Selection from crystals of three elements on the basis of net spin moment per atom

Which of 8 crystals of three elements has a net spin moment per atom of 1.040 μB, within 0.030 μB, was determined by calculating the net spin moment per atom of the candidates one by one with PBE in Quantum ESPRESSO 7.5. The following table lists the candidates together with their mean nearest-neighbour distance, taken from earlier calculations.

| candidate | structure | mean nearest-neighbour distance (Å) |
|---|---|---|
| CoRh2O4 | spinel | 2.0072 |
| MnAl3Ni4 | Im-3m | 2.5074 |
| Ti2TaN3 | P-6m2 | 2.1756 |
| ScFeO3 | R-3 | 1.9836 |
| MnGaNi2 | I4/mmm | 2.5425 |
| Mn3MoO8 | P2/m | 1.9072 |
| Co6RuW | P-6m2 | 2.4947 |
| FeCoPt | P3m1 | 2.5121 |

Candidates were selected with the help of earlier results for crystals of three elements, which show that a larger mean nearest-neighbour distance mostly coincides with a larger net spin moment per atom.

The search was started with CoRh2O4, giving 0.429 μB. Since the value fell short of the target, Ti2TaN3, with a larger mean nearest-neighbour distance of 2.1756 Å, was calculated next, yielding 0.199 μB. The result for Ti2TaN3 moved away from the target, contrary to the rule of thumb, which indicates that the mean nearest-neighbour distance is not the only factor. The search was nevertheless continued. As the value was too low, MnGaNi2 was taken next because of its larger mean nearest-neighbour distance of 2.5425 Å. A value of 1.050 μB was obtained. Agreement within the tolerance was thereby obtained, and the search among the crystals was ended after three runs.